Finding the pressure that gives HgSe (rock salt) a wanted density

This section searches for the pressure that brings the density of HgSe (rock salt) to 10.68 g/cm³, within 0.03 g/cm³. All runs use PBEsol in SIESTA 5.4.2. Only the settings 0, 1.5, 3, 4.5 and 6 GPa are open to us for calculations.

We begin with a run at 0 GPa, which gives 10.18 g/cm³. The current value is too low, and pressure raises the density. The next setting is therefore 3 GPa. It returns 10.53 g/cm³. The last two runs suggest, by a straight line, that the target lies at about 4.3 GPa. We therefore run at 4.5 GPa, the closest available choice, and get 10.68 g/cm³. This meets the target of 10.68 g/cm³ within the tolerance, and the search finishes after three runs.